To identify the pressure giving a minimum direct gap of 1.471 eV (tolerance 0.006 eV) for CdSnO2 (P4mm), we performed HSE06@PBE calculations in GPAW at several settings. The atomic positions and cell parameters used were those obtained from a previous r2SCAN+D3(BJ) relaxation. Runs are available at 0, 0.5, 1 and 2 GPa and at no other settings.

The first run, at 0.5 GPa, gives 1.496 eV. The value is too high. A further run at 1 GPa was needed to determine the direction of the trend, and gives 1.529 eV. From the last two runs, a linear estimate puts the target at approximately 0.12 GPa. At 0 GPa, the closest available setting, the value is 1.468 eV. This meets the target within the tolerance, and the search is therefore complete.